Finding the share of In replaced by Ga at which InSe (R3m) reached a chosen band gap

For InSe (R3m), we looked for the share of In replaced by Ga at which the band gap was 0.76 eV, give or take 0.02 eV. We ran PBE+D3(BJ) in VASP at one setting after another. We restricted ourselves to 0, 25, 50, 75 and 100 %, because no calculations could be carried out at any other setting.

We began with a run at 50 %, which gave 0.43 eV. We were below the target and did not yet know the direction, so we tested 25 %. The result was 0.29 eV. The last step went the wrong way, so we moved to the other side, to 75 %. It gave 0.54 eV. Still short of the target, we kept going in the same direction to 100 %. The result was 0.77 eV. Since this was close enough to the target of 0.76 eV, no further runs were needed. Interpolating between the runs, we estimated that exactly 0.76 eV would be reached at about 98.9 %.